# The band gap of crystals that contain zinc and the search for a given value

I searched 8 crystals that contain zinc for a band gap of 4.15 eV, allowing 0.10 eV. The calculations were made with DD-r2SCANH in VASP 6.6.1, one candidate after another. The structures were not relaxed in these calculations but had been relaxed with PBEsol before. Each candidate's mean atomic mass, known in advance, is given below:

```
candidate           mean atomic mass (u)
ZnSe (zinc blende)                    72
MgZnGeO4 (Imma)                       32
Zn2GeO4 (spinel)                      38
ZnCd3Se4 (P-43m)                      90
MgZnS2 (P-4m2)                        38
ZnCd3Te4 (P-43m)                     114
ZnCdSe2 (R3m)                         84
ZnCd3S4 (P-43m)                       66
```

For crystals that contain zinc, earlier results indicate that the band gap is mostly smaller where the mean atomic mass is higher. The choice of candidates followed this. For ZnCd3Se4, the first candidate, the result was 1.85 eV. As the value was too low, I moved to Zn2GeO4, whose mean atomic mass of 38 u is lower. It gave 4.18 eV. This is the crystal I was looking for, so the search ends here.